We seek the strain along [0001] under uniaxial stress that brings the volume per atom of GaInSb2 (R3m) to 31.920 Å³. The tolerance is 0.030 Å³. Calculations use PET-OMAD-S in UPET. Calculations are available only at -1, 0, +1 and +2 %.

A first run at 0 % yields 31.575 Å³. The current result is too low. It is known that stretching a crystal usually gives it more volume. The search therefore moves to +1 %, which gives 31.749 Å³. Drawing a straight line through the last two results points to about +2.0 %. At the nearest setting, +2 %, the result is 31.913 Å³. This is within the tolerance of the target, so the search stops.

Below, the runs appear in the order in which they were carried out.

```
strain (%)  volume per atom (Å³)
0                         31.575
1                         31.749
2                         31.913
```